At which biaxial strain in the (001) plane does the volume per atom of GeO2 (rutile) equal 9.399 Å³, within 0.010 Å³? The question is answered by PBEsol calculations in VASP. The setting can take only the values -1, -0.5, 0, +0.5 and +1 %, and no others are available for calculation.

Starting at 0 %, the calculation gives 9.426 Å³. At this stage the result was too high. It is known that stretching a crystal usually gives it more volume. Accordingly, the search moved to −1 %, where the calculated value was 9.299 Å³. The target is enclosed by the runs at −1 % and 0 %. The setting −0.5 % lies between them and gives 9.362 Å³. The target value, 9.399 Å³, falls between the results for −0.5 % and 0 %, which are neighbouring settings. Neither result lies within the tolerance, and the search therefore found no suitable setting. The setting 0 % comes closest, with 9.426 Å³, and a linear estimate places the target near −0.21 %.